Problem: 12 crystals that contain aluminium are candidates for a volume per atom of 31.4 Å³, within 0.7 Å³. We calculate them one by one with SCAN in GPAW. The table below lists the mean atomic mass of each candidate, known in advance.

<table>
<tr><th>candidate</th><th>structure</th><th>mean atomic mass (u)</th></tr>
<tr><td>AlP</td><td>zinc blende</td><td>29</td></tr>
<tr><td>Al3GaP4</td><td>P-43m</td><td>34</td></tr>
<tr><td>AlGa3SbP3</td><td>P3m1</td><td>56</td></tr>
<tr><td>Al3CoCu2</td><td>Fmm2</td><td>44</td></tr>
<tr><td>GaAlAs2</td><td>P3m1</td><td>62</td></tr>
<tr><td>AlAs</td><td>rock salt</td><td>51</td></tr>
<tr><td>Ba3Al3SiGe2</td><td>R32</td><td>74</td></tr>
<tr><td>AlN</td><td>rock salt</td><td>20</td></tr>
<tr><td>InAlSb2</td><td>P3m1</td><td>96</td></tr>
<tr><td>GaAlN2</td><td>P3m1</td><td>31</td></tr>
<tr><td>CaAl2Si2</td><td>P-3m1</td><td>30</td></tr>
<tr><td>GaAlP2</td><td>P3m1</td><td>40</td></tr>
</table>

For crystals that contain aluminium, earlier results show that those with a higher mean atomic mass mostly have a larger volume per atom, so the choice follows mean atomic mass. First, GaAlP2. Its volume per atom comes out as 20.5 Å³. Too low, so the next pick has a higher mean atomic mass: Ba3Al3SiGe2, 74 u, giving 28.2 Å³. Linear estimate from the last two results: a mean atomic mass of about 88 u. The closest remaining candidate is InAlSb2, at 96 u. It gives 31.6 Å³. This is the crystal sought, found after three runs.